Searching crystals of space group P4/mmm for a given effective hole mass

The goal: among 10 crystals of space group P4/mmm, find an effective hole mass of 0.220 mₑ. Within 0.050 mₑ is fine. The effective hole mass comes from r2SCAN, run in VASP, candidate by candidate.

The table below shows the band gap for each candidate. We have these from earlier calculations.

```json
[
  {"candidate": "Ba3TiSn2O9", "band gap (eV)": 2.15},
  {"candidate": "SrCaPCl", "band gap (eV)": 0.43},
  {"candidate": "TiPbSO2", "band gap (eV)": 0.35},
  {"candidate": "Ag2ClF", "band gap (eV)": 0.66},
  {"candidate": "CsSnICl2", "band gap (eV)": 0.53},
  {"candidate": "KScTi2O6", "band gap (eV)": 1.81},
  {"candidate": "CsCdIBr2", "band gap (eV)": 0.86},
  {"candidate": "YScN2", "band gap (eV)": 0.44},
  {"candidate": "Ti3SnPb2O9", "band gap (eV)": 1.60},
  {"candidate": "K2SnPbF6", "band gap (eV)": 2.30}
]
```

In crystals of space group P4/mmm, earlier results link the two. A larger band gap mostly means a larger effective hole mass. We let that steer the choice.

The first run is YScN2, and it gives 0.364 mₑ. That's above the target. We go for a smaller band gap: TiPbSO2, with 0.35 eV. Result: 0.151 mₑ. That's below the target. We go for a larger band gap: SrCaPCl, with 0.43 eV. Result: 0.238 mₑ. That matches 0.220 mₑ. This is the one. It took three runs.